This search covers 8 crystals of four elements. The goal is a band gap of 0.361 eV within 0.090 eV, and candidates are calculated one after another using HSE06 in VASP. Structural relaxation was done separately, with PBE, ahead of the calculations reported here. For each candidate the mean atomic mass is known in advance. The values are as follows.

<table>
<tr><th>candidate</th><th>structure</th><th>mean atomic mass (u)</th></tr>
<tr><td>Al4SbAs2P</td><td>P3m1</td><td>51</td></tr>
<tr><td>In8Te6SeS</td><td>Cmm2</td><td>112</td></tr>
<tr><td>BaCaTi2O6</td><td>Fm-3m</td><td>37</td></tr>
<tr><td>NaVP2S7</td><td>C2</td><td>33</td></tr>
<tr><td>GaInBiP</td><td>P3m1</td><td>106</td></tr>
<tr><td>InCuSeS</td><td>R3m</td><td>72</td></tr>
<tr><td>Al2GaInN4</td><td>Pm</td><td>37</td></tr>
<tr><td>AlGaSbAs</td><td>Pmm2</td><td>73</td></tr>
</table>

Earlier results for crystals of four elements show that those with a higher mean atomic mass mostly have a smaller band gap. We use this to guide the choice of the next candidate.

1. The calculation for Al4SbAs2P, our first candidate, returns 1.127 eV.
2. Since the value is too high, the next choice is InCuSeS, whose mean atomic mass of 72 u is higher. It yields 0.322 eV.

That meets the requirement, and this crystal is the one the search was after. The search took two runs.